Among 14 crystals of space group R-3m that contain iodine, one with a mean nearest-neighbour distance of 2.8538 Å, within 0.0400 Å, is sought. Calculations use PBE in VASP 6.6.1, one candidate per run.

The table below gives the mean atomic mass of every candidate, which is known beforehand.

| candidate | mean atomic mass (u) |
|---|---|
| Cs4HfSnI12 | 130.6 |
| CaCdI2F2 | 74.0 |
| Cs4TiSnI12 | 123.4 |
| CaMnI2F2 | 64.5 |
| Cd2PI | 95.7 |
| Li4ICl3 | 32.6 |
| Cs4ZrSnI12 | 125.8 |
| Li2ICl | 44.1 |
| Na3LiI4 | 72.9 |
| Li4IN | 28.1 |
| K2ICl | 60.1 |
| Na2ICl | 52.1 |
| Cs2IF | 102.9 |
| Ag2ICl | 94.5 |

Among crystals of space group R-3m that contain iodine, mean atomic mass and mean nearest-neighbour distance mostly rise together in earlier results: a higher mean atomic mass goes with a larger mean nearest-neighbour distance. The search uses this.

Candidate 1: Cs4TiSnI12. Result: 3.1473 Å. The result is above the target, so the next candidate has a lower mean atomic mass: Cd2PI, at 95.7 u. It gives 2.8585 Å. The target of 2.8538 Å is met by this crystal, and the search stops here.